The question is which share of Te replaced by S brings the lattice parameter a of Te (Pm-3m) to 2.5790 Å, within 0.0300 Å. Calculations with PBE in GPAW answer it. The set of possible settings is limited to 0, 37.5, 75 and 100 %.

Starting at 37.5 % yields 2.9857 Å.

The result lies above the target. With one point, the trend is unknown. The next run, at 100 %, gives 2.5840 Å. This is close enough to 2.5790 Å. The search is complete.